Finding the strain along [0001] under uniaxial stress that gives Ba2MnSnO6 (P-3m1) a specified transverse strain

This problem asks for the strain along [0001] under uniaxial stress that brings the transverse strain of Ba2MnSnO6 (P-3m1) to -0.10 %, within 0.01 %. Each run is a MACE-MPA-0 calculation in MACE. Runs are possible at -1, -0.5, +0.5 and +1 %, and at no intermediate or other setting.

At -0.5 %, the first calculation yields 0.06 %.

The current value is too high. It is known that a crystal that is stretched in one direction usually shrinks across it, so the search continues with +0.5 %, which yields -0.05 %.

Drawing a straight line through the last two points puts the target near +0.95 %. The next run is therefore made at +1 %, the nearest available setting, and gives -0.10 %.

The result agrees with the target of -0.10 % within the tolerance, so the search is complete after three runs.